Search among films that contain nitrogen for a given ionisation energy

This search looked for a crystal among 9 films that contain nitrogen whose ionisation energy came to 5.8 eV within 0.1 eV, calculating each candidate in turn with PBE+D3 in SIESTA. The geometries used here came from an earlier relaxation with PBE.

The band gap of each candidate was known from earlier calculations and is listed in the table below.

```
candidate       crystal structure    film  band gap (eV)
GaAlN2(010)                    Cm   4.8 Å          1.578
AlCuNCl(11-20)               P3m1   4.9 Å          1.005
Al2InN3(11-20)               P3m1   4.9 Å          0.782
GaN(10-10)               wurtzite  11.2 Å          1.521
ZnGeN2(100)                Pna2_1   5.5 Å          1.591
NaGeN(11-20)               P6_3mc   7.8 Å          0.823
Mg2SiSnN4(100)                I-4   4.7 Å          0.737
AlN(11-20)               wurtzite   6.3 Å          2.840
Si3N4(0001)                P6_3/m   4.4 Å          1.158
```

Among films that contain nitrogen, a larger band gap had mostly gone with a higher ionisation energy in earlier results, and the candidates were chosen accordingly. First, ZnGeN2(100) was calculated, giving 5.4 eV. This was too low, so a crystal with a larger band gap came next: AlN(11-20), with 2.840 eV. It gave 5.8 eV. This was the crystal that had been looked for, and the search ended.